### YScSi2O7 (C2): minimum direct gap as a function of biaxial strain in the (100) plane

This entry seeks the biaxial strain in the (100) plane at which YScSi2O7 (C2) has a minimum direct gap of 7.487 eV. A deviation of 0.010 eV is accepted. The runs use G0W0@PBE in VASP 6.6.1. Before these calculations, all structures were relaxed with PBEsol. Each run must use one of the settings -0.8, 0, +0.8 and +1.6 %.

The first run, at +0.8 %, gives 7.731 eV.

This is too high. One run does not show which way to go. A second run at +1.6 % gives 7.776 eV.

The last change made matters worse. The setting 0 % lies on the other side. It yields 7.627 eV.

A straight line through the last two runs reaches the target at about −1.50 %. The nearest available setting is −0.8 %. It gives 7.492 eV.

The result matches the target of 7.487 eV within the tolerance. The search stops after four runs.

The following table records each run described above, from first to last.

| strain (%) | minimum direct gap (eV) |
|---|---|
| 0.8 | 7.731 |
| 1.6 | 7.776 |
| 0 | 7.627 |
| −0.8 | 7.492 |